To find a crystal among 12 crystals of four elements whose minimum direct gap equals 4.48 eV within 0.20 eV, we calculated the minimum direct gap candidate by candidate using HSEsol in VASP. Prior to these calculations, the crystal structures were relaxed with r2SCAN.

The known values of the mean atomic mass for the candidates are collected in the following table.

```
candidate  structure  mean atomic mass (u)
HfTiPb2O6     P4/mmm                 73.68
Y2SiGeO7          Cm                 35.50
ScGe3H3O6        R3m                 27.84
AlHgAsSe         R3m                 95.37
AlB2PN2         P3m1                 17.93
ZnIn2SnN4         Pm                 58.72
NaCNO            R3m                 16.25
Ba2TiSnO6     P4/mmm                 53.72
ScAl2GaN4         Pm                 28.08
Y2ScIn3N6         C2                 54.27
Mg2TaAlO6      Fm-3m                 35.25
Hf2TiGeO8         Cm                 50.46
```

For crystals of four elements, a higher mean atomic mass has mostly been found alongside a smaller minimum direct gap in earlier results, which informed the order in which candidates were examined.

The search started with NaCNO, whose minimum direct gap comes out as 6.07 eV.

The value exceeds the target, and we therefore selected Y2SiGeO7, whose mean atomic mass of 35.50 u is higher. Its calculation gives 6.16 eV.

Unexpectedly in light of the rule of thumb, Y2SiGeO7 brings the value further from the target, implying that more than the mean atomic mass is involved. We then continued the search. As the value lies above the target, the search continued with ZnIn2SnN4, which has a higher mean atomic mass of 58.72 u and gives 0.52 eV.

The value falls short of the target, and we therefore selected Ba2TiSnO6, whose mean atomic mass of 53.72 u is lower. Its calculation gives 4.39 eV.

This candidate is accordingly the crystal in question, which brought the search to an end.